The task is to find the share of Al replaced by Ga at which Al4C3 (R-3m) has a refractive index at 589 nm of 2.978, within 0.040. Calculations with HLE16 in VASP 6.6.1 provide the answer. The structures come from an earlier relaxation with r2SCAN, not with the method used here. You can run the calculation only at 0, 25, 62.5, 87.5 and 100 %.

You start at 100 % and obtain 3.576. The first value is too high, and the setting behind it already lies at the edge of the range. The remaining candidates all lie on one side, and 87.5 % comes next. It yields 3.521. Still short of the target, you push on to 62.5 %. The result is 3.309. Drawing a straight line through the last two results puts the target near 23 %. The run at 25 %, the nearest setting, gives 2.986. That meets the target within the tolerance. The search ends here, after four runs.